At what biaxial strain in the (0001) plane does the band gap of Zn2SeS (P3m1) equal 2.349 eV to within 0.010 eV? This is determined by HSE06@PBE calculations in GPAW. Structures: relaxed with PBEsol prior to these calculations. The set of permitted settings is restricted to 0, +1.5, +3 and +4.5 %.

A first calculation at 0 % returns 2.569 eV.
With +1.5 %, the next run gives 2.544 eV. This setting was chosen because the first run, made at the outermost available setting, gave a value above the target, which leaves settings on one side only.
Since the value approached the target without reaching it, the setting is moved further, to +3 %, giving 2.499 eV.
The change was in the correct direction but too small. Continuing to +4.5 % gives 2.353 eV.
The tolerance is met, and no further runs are needed. The search took four runs.

The runs are summarized in the following table, in chronological order.

```
strain (%)  band gap (eV)
0                   2.569
1.5                 2.544
3                   2.499
4.5                 2.353
```